## The pressure that gives NbMoSe4 (P-6m2) a chosen volume per atom

Here, PBE+D3(BJ) calculations in VASP locate the pressure that gives NbMoSe4 (P-6m2) a volume per atom of 18.72 Å³ to within 0.10 Å³. Only the settings 0, 2, 4, 6 and 8 GPa are available for this search.

The initial setting is 0 GPa, and the result is 20.39 Å³. The value so far is too high. Since pressure lowers the volume per atom, the search moves to 4 GPa, which gives 19.12 Å³. By a linear estimate from the last two runs, the target lies at about 5.3 GPa. At the nearest setting, 6 GPa, the result is 18.69 Å³. This result is close enough to 18.72 Å³, and the search ends after three runs.